Here's the question. We have 12 films that contain niobium. Which one has a work function of 3.085 eV, within 0.060 eV? We calculate the work function with PBEsol in Quantum ESPRESSO, one candidate at a time.

Each candidate has a known mean nearest-neighbour distance from earlier calculations. They are listed below.

```
candidate       crystal structure                    film  mean nearest-neighbour distance (Å)
Nb3Au2(001)                I4/mmm                   7.6 Å                                2.816
Nb2CrCN2(001)                Immm                   9.2 Å                                2.067
NbN(11-20)                      –  7 Å, Nb at the surface                                2.131
Zr2NbN3(10-10)              P-3m1                   5.5 Å                                2.075
Nb4N3(100)                 I4/mmm                   6.5 Å                                2.097
NbC(10-10)              NiAs type                   8.0 Å                                2.168
NbMnAs2(11-20)              P-3m1                   5.1 Å                                2.441
Nb2AsP(010)                  Imm2                   5.1 Å                                2.498
NbCrAlC(11-20)              P-6m2                   4.5 Å                                2.140
Ti4NbN5(001)                 Immm                  15.0 Å                                2.052
Ti2NbCN2(010)                Imm2                   6.4 Å                                2.068
TiNbRu2(110)               P4/mmm                   6.5 Å                                2.622
```

For films that contain niobium, a larger mean nearest-neighbour distance mostly goes with a larger work function. That is what earlier results show. So it guides our choice. Let's begin with NbN(11-20). We get 4.123 eV. The value is too high, so we move to a smaller mean nearest-neighbour distance. We take Ti4NbN5(001) (2.052 Å) and get 3.096 eV. So this is the crystal we were looking for.